# Target lattice parameter a of AlNiCu (Imma) and the corresponding pressure

Calculations with HSE06 in the unnamed code were used to find the pressure at which AlNiCu (Imma) attains a lattice parameter a of 4.548 Å, within 0.002 Å. Results can be obtained at 0, 1.5, 3, 4.5 and 6 GPa, and at no other settings.

A first run was made at 0 GPa and gave 4.578 Å. The result up to this point was too high. This, together with the fact that pressure usually shortens the lattice parameters, led to 1.5 GPa being calculated next, and 4.565 Å was obtained.

A straight line through the last two runs reaches the target at about 3.5 GPa. The nearest available setting, 3 GPa, gave 4.553 Å. Since the last step approached the target without reaching it, the setting was moved further, to 4.5 GPa, yielding 4.541 Å. The search ended without a suitable setting. The target of 4.548 Å lies between the results for the neighbouring settings 3 GPa and 4.5 GPa, but neither is within the tolerance. The closer of the two is 3 GPa, with 4.553 Å, and a straight line between the two results reaches the target at about 3.6 GPa.